We require a crystal, from 8 crystals of space group R3, whose band gap is 3.07 eV (tolerance 0.09 eV). Each candidate is calculated in turn with SIESTA 5.4.2 at the vdW-DF level. All structures were first relaxed at the PBEsol level.

For guidance, the mean atomic mass of each candidate, already known, is tabulated below.

```
candidate    mean atomic mass (u)
Al3InO6                        29
LuAl3O6                        35
YAl2Ga5O12                     34
Li2TaSbO6                      41
ScAl2Ga5O12                    32
LaAl2Ga5O12                    37
ScAl3O6                        22
NaLiNb2O6                      31
```

The selection draws on earlier results for crystals of space group R3, in which a higher mean atomic mass has mostly been accompanied by a smaller band gap.

The first calculation, for ScAl3O6, yields 5.21 eV.

Since the value is too high, the search moves to a higher mean atomic mass and takes YAl2Ga5O12 (34 u), which yields 3.22 eV.

From the last two results, a linear estimate puts the target at a mean atomic mass of roughly 35 u. Among those left, LuAl3O6 is nearest with 35 u. It yielded 5.42 eV.

The result for LuAl3O6 moved away from the target, contrary to the rule of thumb, so the mean atomic mass is not the only factor at work. Being too high, this points towards a higher mean atomic mass. The candidate Li2TaSbO6, with a mean atomic mass of 41 u, gives 3.08 eV.

That matches the target of 3.07 eV, so this is the crystal being looked for.